For ZrZnAl2N4 (Pm), we searched for the pressure that brings the mean nearest-neighbour distance to 1.9287 Å, allowing a deviation of 0.0010 Å, using MACE-MPA-0 as implemented in MACE. Runs are available at 0, 3, 6 and 9 GPa and at no other settings.

The first run, at 6 GPa, gives 1.9190 Å. The value so far is too low. Since pressure usually brings the atoms closer together, the next run moved to 3 GPa, which gave 1.9284 Å. This meets the target of 1.9287 Å within the tolerance, which concludes the search.